### Finding the right pressure for a chosen mean nearest-neighbour distance in PtReS4 (P2/m)

The aim here is to find the pressure at which PtReS4 (P2/m) has a mean nearest-neighbour distance of 2.3855 Å, give or take 0.0007 Å, using calculations with rev-vdW-DF2 in VASP 6.6.1. Only certain settings are open to the calculations here, namely 0, 1, 2 and 4 GPa.

Starting at 0 GPa, we obtain 2.3931 Å. Because pressure usually brings the atoms closer together, a value that is too high points towards 2 GPa. Running that setting yields 2.3857 Å. Close enough to the target of 2.3855 Å, that result ends the search.